The question is at which biaxial strain in the (001) plane the strain normal to the plane of Ba2Si (antifluorite) reaches 0.4 %, within 0.1 %. I answered it with PBEsol calculations in Quantum ESPRESSO. Runs are restricted to the following settings: -1.5, -0.75, +0.75 and +1.5 %.

The first run is at −1.5 % and gives 0.7 %.

So far the value is too high. The next setting follows from the fact that a crystal that is stretched in a plane usually gets thinner across it, which points to +0.75 %. Its result is −0.4 %.

The straight line through the two most recent points crosses the target at about −0.89 %. Running at −0.75 %, the nearest option, gives 0.4 %.

This is close enough to 0.4 %, and the search ends after three runs.